## The biaxial strain in the (0001) plane at which GaAlSb2 (R3m) reaches a target volume per atom

We look for the biaxial strain in the (0001) plane at which the volume per atom of GaAlSb2 (R3m) reaches 28.744 Å³ within 0.100 Å³, and answer this with PBEsol calculations in VASP. Calculations are possible at -2.4, -1.2, 0, +1.2 and +2.4 % and at no intermediate or further settings.

The search begins at 0 %, where the result is 28.962 Å³. The value so far is too high. Since stretching a crystal usually gives it more volume, the next run moves to -2.4 %, which gives 27.953 Å³. With the target between the values at -2.4 % and 0 %, we choose -1.2 % in between and get 28.455 Å³. The search ends without a match. Between -1.2 % and 0 % the results pass 28.744 Å³, but neither is close enough. The best of them is 0 %, which gives 28.962 Å³. Interpolating linearly between the two results gives roughly -0.5 % for the target.